The task is to find which of 14 crystals of space group Cm has a maximum zone-centre phonon frequency without LO shift of 247.70 cm⁻¹, within 7.00 cm⁻¹. We calculate the maximum zone-centre phonon frequency without LO shift for one candidate at a time with PET-OMat-S+D3(BJ) in UPET.

From earlier calculations we already know the bulk modulus of every candidate. The values are collected here:

| candidate | bulk modulus (GPa) |
|---|---|
| MnCdS2 | 60.60 |
| YSc3InN5 | 183.71 |
| HgSnSe2 | 25.40 |
| Sn3SeS5 | 34.96 |
| Ga5InSe6 | 30.36 |
| TiSn3SeS7 | 38.17 |
| Bi2I5Br | 10.20 |
| In3Sb3Te5Se4 | 35.68 |
| NbBr2Cl2 | 14.27 |
| GaIn5Te2Se4 | 26.21 |
| In5As4P | 55.55 |
| AlGa5Sb6 | 49.06 |
| In8Se5S3 | 28.10 |
| Ga3TlGe4Te4 | 31.76 |

For crystals of space group Cm, earlier results suggest that the bulk modulus and the maximum zone-centre phonon frequency without LO shift rise together: a higher bulk modulus mostly means a higher maximum zone-centre phonon frequency without LO shift. The choice of candidate follows this rule.

For Bi2I5Br, the first crystal we try, the result is 145.00 cm⁻¹.

That is too low, so we move to a crystal with a higher bulk modulus: AlGa5Sb6, at 49.06 GPa. It gives 322.62 cm⁻¹.

From a straight line through the last two results, the target should sit at a bulk modulus of about 32.67 GPa. Ga3TlGe4Te4, with 31.76 GPa, is the nearest remaining candidate and gives 275.82 cm⁻¹.

The last two results give a linear estimate of about 21.37 GPa for the bulk modulus. Of the crystals still left, HgSnSe2 is closest at 25.40 GPa. Its result is 205.32 cm⁻¹.

The value is below the target, so we go to a higher bulk modulus. Ga5InSe6, with 30.36 GPa, gives 290.90 cm⁻¹.

The value is above the target, so we go to a lower bulk modulus. GaIn5Te2Se4, with 26.21 GPa, gives 243.93 cm⁻¹.

This is the crystal we were looking for, so the search stops here.